Using r2SCAN in VASP 6.6.1, we calculate the defect formation energy of 11 point defects in crystals that contain oxygen one after the other until one of them comes within 0.5 eV of 11.4 eV.

From earlier calculations, the outward shift of the neighbours of each candidate is already known. The values are listed below.

| candidate | crystal structure | defect | mean outward shift of neighbours (Å) |
|---|---|---|---|
| Cd2SnO4 | spinel | Sn vacancy, cell of 27 atoms | 0.310 |
| YAlO3 | Imma | O vacancy (5-fold site), cell of 39 atoms | 0.004 |
| SrCaTi2O6 | I-42m | O vacancy (site 2 of 2), cell of 39 atoms | 0.084 |
| Ba3Sc2HfO9 | P-3m1 | Hf-on-Sc antisite, cell of 30 atoms | -0.028 |
| ZnSb2O4 | P4_2/mbc | O vacancy (next to 2 Sb and 1 Zn), cell of 27 atoms | -0.084 |
| LuAl3O6 | R3 | Al vacancy (site 2 of 3), cell of 39 atoms | 0.201 |
| ZnAl4CdO8 | F-43m | Al vacancy, cell of 27 atoms | 0.220 |
| Cu3AgO2 | R-3m | Ag vacancy, cell of 23 atoms | -0.203 |
| Mg4ZnCdO6 | P2/m | O vacancy (site 3 of 4), cell of 23 atoms | 0.024 |
| ZrHfGe2O8 | I-4 | Ge vacancy (site 1 of 2), cell of 23 atoms | 0.128 |
| ZrTi2GeO8 | Pm | O vacancy (site 4 of 8), cell of 23 atoms | 0.057 |

In point defects in crystals that contain oxygen, as earlier results show, the defect formation energy is mostly higher when the outward shift of the neighbours is larger. This served as our guide in the search.

The search begins with the Al vacancy in ZnAl4CdO8. Its defect formation energy is 12.1 eV.

Too high, so we move to a smaller outward shift of the neighbours. The candidate the Al vacancy in LuAl3O6 has 0.201 Å and gives 12.3 eV.

Against expectation, the Al vacancy in LuAl3O6 took us further from the target. The outward shift of the neighbours is clearly not the only factor, so we keep searching. Since the value is too high, the next choice is the Ge vacancy in ZrHfGe2O8, with a smaller outward shift of the neighbours of 0.128 Å. Its result is 11.1 eV.

This crystal is the one the search was after. Finding it took three runs in total.